The aim is to find, among 14 crystals that contain germanium, one whose formation energy equals -2.6539 eV/atom within 0.1000 eV/atom. Candidates are calculated one at a time with SevenNet-0, using SevenNet 0.13.0.

The following table lists the mean nearest-neighbour distance of the candidates, taken from earlier calculations.

| candidate | mean nearest-neighbour distance (Å) |
|---|---|
| Co4GePb (P-6m2) | 2.43 |
| SiGeSn2O8 (Immm) | 1.88 |
| HfSi5Ge2C4 (P3m1) | 1.99 |
| Ti3GeO8 (C2) | 1.79 |
| Ni2Ge (P6_3/mmc) | 2.39 |
| TiGeO4 (P2_1/c) | 1.92 |
| LaNbGe3 (P6_3/mmc) | 2.70 |
| Mg3In2GeO8 (Cm) | 1.97 |
| GeSn2Te2Se (P2_1/m) | 2.88 |
| MgGe2O5 (Cmcm) | 1.88 |
| Co5Si3Ge2 (P4/mmm) | 2.40 |
| FeCo2Ge (Heusler) | 2.48 |
| Si5Ge2Sn (R3m) | 2.41 |
| BaMnCoGe2 (Fdd2) | 2.59 |

Earlier results for crystals that contain germanium show that those with a larger mean nearest-neighbour distance mostly have a higher formation energy. This guides the choice of candidates. We start with Co4GePb, which gives 0.2489 eV/atom. The value is too high. We therefore turn to Ti3GeO8, whose mean nearest-neighbour distance is smaller at 1.79 Å, and obtain -2.7025 eV/atom. This crystal meets the target, and no further candidates are examined.